On the biaxial strain in the (0001) plane required for a given band gap of MoS2 (P6_3/mmc)

The aim is to find the biaxial strain in the (0001) plane at which the band gap of MoS2 (P6_3/mmc) equals 1.023 eV, within a tolerance of 0.060 eV. The calculations use HSE06 in Quantum ESPRESSO. The crystal structures had been relaxed beforehand with rev-vdW-DF2. The set of settings at which calculations were possible is limited to -1.5, 0, +1.5 and +3 %.

The first calculation, at +3 %, gives 0.898 eV. A value that is too low at an extreme setting leaves only one direction open. Accordingly, 0 % was examined next, and it gave 1.417 eV. The target falls between the values found at 0 % and +3 %. An intermediate setting, +1.5 %, is chosen next and gives 1.200 eV. The search ends without a suitable setting. Although 1.023 eV lies between the results for +1.5 % and +3 %, which are adjacent among the available settings, both fall outside the tolerance. Of these, +3 % comes closest, giving 0.898 eV, and a straight line between the two results would reach the target near +2.4 %.